**Matching a target electron affinity within films that contain phosphorus**

To find an electron affinity of 4.32 eV within 0.09 eV among 15 films that contain phosphorus, candidates are calculated one at a time with r2SCAN in VASP 6.6.1. Previously calculated band gaps of the candidates are given in the table below.

\begin{tabular}{lrrr}
\hline
candidate & crystal structure & film & band gap (eV) \\
\hline
Al2GaAs2P(010) & Imm2 & 11.9 Å & 1.4 \\
In4AsP3(010) & Cm & 6.3 Å & 1.5 \\
Ag3PS4(100) & Pmn2\_1 & 3.8 Å & 2.0 \\
Al4SbAs2P(11-20) & P3m1 & 6.1 Å & 1.0 \\
AlPO4(110) & C222\_1 & 10.2 Å & 6.0 \\
Al3Ga2P5(010) & Cm & 7.7 Å & 1.7 \\
GaP(10-10) & wurtzite & 6.6 Å & 1.8 \\
BPS4(100) & I-4 & 13.2 Å & 2.4 \\
KZnP(11-20) & P6\_3/mmc & 8.1 Å & 1.8 \\
AlIn2As2P(010) & Imm2 & 6.2 Å & 0.8 \\
CdGeP2(110) & I-42d & 8.1 Å & 1.1 \\
Al2BAsP2(100) & Imm2 & 9.2 Å & 1.2 \\
AlInP2(100) & P-4m2 & 10.0 Å & 1.2 \\
Li4PH(001) & I4\_1/a & 12.1 Å & 1.7 \\
Cd2PCl(11-20) & P3m1 & 6.4 Å & 1.4 \\
\hline
\end{tabular}

Since earlier results for films that contain phosphorus show that a larger band gap mostly goes with a smaller electron affinity, the choice follows this trend.

First, Ag3PS4(100) is calculated, giving 3.42 eV. This is too low, so a crystal with a smaller band gap follows: AlIn2As2P(010) (0.8 eV), which gives 4.41 eV. It is thus the crystal sought, identified after two runs.